This section asks which of 15 crystals of space group R3 that contain nickel reaches an elastic constant C12 of 114.71 GPa, to within 4.00 GPa. Candidates are calculated one by one with PET-OMat-S in UPET. The table below lists the volume per atom for each candidate. The values come from earlier calculations.

| candidate | volume per atom (Å³) |
|---|---|
| ScNi2RuO6 | 10.876 |
| FeNi2TeO6 | 11.017 |
| Co3Ni3Pd | 11.502 |
| Al4NiCu3 | 13.211 |
| Ti2ZnNiO6 | 10.527 |
| Ni3IrSi4 | 12.011 |
| NiAuSn2 | 20.393 |
| Al4NiAg3 | 15.691 |
| HfNi2SnO6 | 11.518 |
| Ni4Si3Ge | 11.870 |
| NiIr3Si4 | 13.149 |
| Al4Co3Ni | 12.157 |
| TiNiBi2Te6 | 30.593 |
| AlNi2SbO6 | 10.266 |
| Ni3RuSi4 | 11.800 |

For crystals of space group R3 that contain nickel, earlier results link volume per atom and elastic constant C12. Those with a larger volume per atom mostly have a lower elastic constant C12. This relation guides the choice.

The search starts with NiIr3Si4, which gives 180.27 GPa.

Since the result lies above the target, a crystal with a larger volume per atom is taken next: NiAuSn2, at 20.393 Å³, which gives 83.24 GPa.

Line through the last two results: volume per atom ≈ 18.044 Å³. Nearest candidate left is Al4NiAg3 at 15.691 Å³. It gives 105.63 GPa.

A straight line through the last two results puts the target at a volume per atom of about 13.784 Å³. Of the crystals left, Al4NiCu3 comes nearest (13.211 Å³) and gives 111.19 GPa.

This crystal is therefore the one that was sought.